## Locating the shear strain between [110] and [001] at which TiN (rock salt) reaches a set Fermi velocity

At which shear strain between [110] and [001] does the Fermi velocity of TiN (rock salt) reach 6.99 ×10⁵ m/s, within 0.01 ×10⁵ m/s? We answer this with PBE calculations in CP2K. The setting can take the values 0, +1.8, +3.6 and +5.4 %, and runs at intermediate settings are not possible.

We start at 0 % and obtain 7.03 ×10⁵ m/s.
Run one was made at the edge of the available settings. Its value was too high, which leaves settings on one side only. Setting +3.6 % comes next and gives 6.95 ×10⁵ m/s.
A linear estimate from the last two runs puts the target near +1.8 %. We run at +1.8 %, the closest available setting, and obtain 6.99 ×10⁵ m/s.
That meets the target of 6.99 ×10⁵ m/s within the tolerance. The search ends after three runs.